This search asks at which strain along [010] under uniaxial stress the uniaxial stress of FeNiB2 (Pmc2_1) reaches -4.02 GPa, within 0.60 GPa. PET-OMat-S calculations in UPET 0.3.1 answer it. The data set contains runs at -1.6, -0.8, +0.8 and +1.6 % only.

Starting at +0.8 %, the calculation gives 2.62 GPa. The current value is too high, and more stretching needs more tensile stress. The search therefore continues with -0.8 %, where it finds -2.85 GPa. The value moves toward the target without reaching it. We continue to -1.6 % and obtain -5.80 GPa. The search ends without a match. The target of -4.02 GPa lies between the results for the neighbouring settings -1.6 % and -0.8 %, yet both miss the tolerance. Of the two, -0.8 % comes closest with -2.85 GPa. Linear interpolation puts the target at roughly -1.12 %.